Searching single layers that contain chlorine for a given electron affinity

Here the aim is to find, among 10 single layers that contain chlorine, one with an electron affinity of 4.09 eV, within 0.10 eV. The calculations use r2SCAN in VASP and cover one candidate at a time. The following table collects known values. It lists the mean nearest-neighbour distance of each candidate, as found in earlier calculations.

```
candidate     mean nearest-neighbour distance (Å)
ScCl3                                      2.4964
CaMg2Cl6                                   2.5252
VCl3                                       2.3795
Mg2Br3Cl                                   2.5890
Hg3SiPb2Cl18                               2.4751
GaInCl6                                    2.3999
CuCl2                                      2.2789
Zn3SiPb2Cl18                               2.3993
PbCl2                                      2.9188
Cd3SiPb2Cl18                               2.4692
```

Earlier work on single layers that contain chlorine gives a rule. A larger mean nearest-neighbour distance mostly means a smaller electron affinity. The search follows this rule.

1. The search begins with Cd3SiPb2Cl18, which gives 6.22 eV.
2. This lies above the target. A crystal with a larger mean nearest-neighbour distance is tried next: Mg2Br3Cl, at 2.5890 Å. The result is 2.77 eV.
3. By a linear estimate, the target needs a mean nearest-neighbour distance of about 2.5432 Å. Among the remaining crystals, CaMg2Cl6 is closest (2.5252 Å). It gives 2.40 eV.
4. This is further from the target than before, although the rule of thumb said otherwise. The case of CaMg2Cl6 shows that the mean nearest-neighbour distance is not all that counts. The search goes on. Because the last result is too low, the search moves to a crystal with a smaller mean nearest-neighbour distance, namely Hg3SiPb2Cl18 (2.4751 Å). The result is 6.20 eV.
5. A straight line through the last two results puts the target at a mean nearest-neighbour distance of about 2.5029 Å. Of the candidates left, ScCl3 comes nearest, at 2.4964 Å. It gives 4.18 eV.

This crystal fits. Five runs were made in all.